Finding the pressure that gives NbWSe2S2 (P-6m2) a set volume per atom

Goal: a volume per atom of 18.79 Å³ ± 0.03 Å³ for NbWSe2S2 (P-6m2), by varying the pressure. Calculations: PBE+D3(BJ), GPAW 26.7.0. The calculations can be run at 0, 0.5, 1, 1.5 and 2 GPa and at no other setting.

A first run at 0 GPa yields 19.15 Å³. Value too high. Since pressure lowers the volume per atom, next: 0.5 GPa, giving 18.97 Å³.

A linear estimate puts the target at about 1.00 GPa, so 1 GPa is next and gives 18.80 Å³. The result is close enough to 18.79 Å³, so the search is complete after three runs.

Each run described so far appears below, first to last.

```
pressure (GPa)	volume per atom (Å³)
0	19.15
0.5	18.97
1	18.80
```